The task is to find the pressure at which the lattice parameter a of PdTe2 (CdI2 type) reaches 4.02 Å, within 0.01 Å. We answer this with CHGNet 0.3.0 calculations in the chgnet package. The available settings are 0, 2, 4 and 8 GPa. Nothing in between can be computed.

We start at 0 GPa and get 4.08 Å.

The result so far is too high. Since pressure usually shortens the lattice parameters, the next run uses 4 GPa, which gives 4.02 Å. This value is close enough to the target, and we stop after two runs.